Using PET-OMAD-S in UPET, I searched for the strain along [0001] under uniaxial stress at which ZrNb2V3N6 (P3m1) has a volume per atom of 9.56 Å³, with a tolerance of 0.01 Å³. It should be said that runs could only be carried out at -1, 0, +1 and +2 %, and no intermediate settings were considered.

The first run, at 0 %, gives 9.60 Å³.

It is known that stretching a crystal usually gives it more volume. As the result up to this point was too high, this pointed towards -1 %, which gave 9.56 Å³. The result is within the tolerance of the target, so the search finished after two runs.